There are 12 candidates, all of them crystals that contain lithium. We want one with a minimum direct gap of 1.100 eV, accurate to 0.100 eV. The calculations use PBE, run in VASP.

Earlier calculations give the mean nearest-neighbour distance of each candidate. The table below lists these values.

<table>
<tr><th>candidate</th><th>structure</th><th>mean nearest-neighbour distance (Å)</th></tr>
<tr><td>Li2H2SO</td><td>Pm</td><td>1.4208</td></tr>
<tr><td>LiSiBO4</td><td>I-4</td><td>1.5849</td></tr>
<tr><td>Li2Al2SiGe3O12</td><td>P1</td><td>1.7645</td></tr>
<tr><td>Li3P</td><td>Fm-3m</td><td>2.5685</td></tr>
<tr><td>Li2CN2</td><td>I4/mmm</td><td>1.5732</td></tr>
<tr><td>LiBS2</td><td>R3m</td><td>1.9716</td></tr>
<tr><td>LiBeBi</td><td>P4/nmm</td><td>2.7163</td></tr>
<tr><td>Li2Al3AgO6</td><td>C2/m</td><td>2.0019</td></tr>
<tr><td>LiLaO2</td><td>P3m1</td><td>2.2010</td></tr>
<tr><td>Li4InAg3S4</td><td>P-43m</td><td>2.6209</td></tr>
<tr><td>LiAlO2</td><td>P3m1</td><td>1.7829</td></tr>
<tr><td>Li2PdO2</td><td>Immm</td><td>1.9707</td></tr>
</table>

Earlier results give us a guide for crystals that contain lithium. In them, the mean nearest-neighbour distance and the minimum direct gap mostly move in opposite directions. So a larger mean nearest-neighbour distance points to a smaller minimum direct gap.

1. First we take Li2H2SO. Its minimum direct gap is 3.533 eV.
2. This is too high. So we choose a crystal with a larger mean nearest-neighbour distance: Li2Al3AgO6, with 2.0019 Å. It gives 2.785 eV.
3. We are above the target. We therefore move to a larger mean nearest-neighbour distance. The candidate Li3P has 2.5685 Å and gives 3.313 eV.
4. With Li3P, the search took a step backwards. The mean nearest-neighbour distance is evidently not the only influence. We keep searching. We are above the target. We therefore move to a larger mean nearest-neighbour distance. The candidate LiBeBi has 2.7163 Å and gives 0.477 eV.
5. The linear estimate gives a mean nearest-neighbour distance of 2.6838 Å. The best match left is Li4InAg3S4, at 2.6209 Å. The calculation gives 1.127 eV.

This is within the tolerance. So this crystal is the one we were looking for.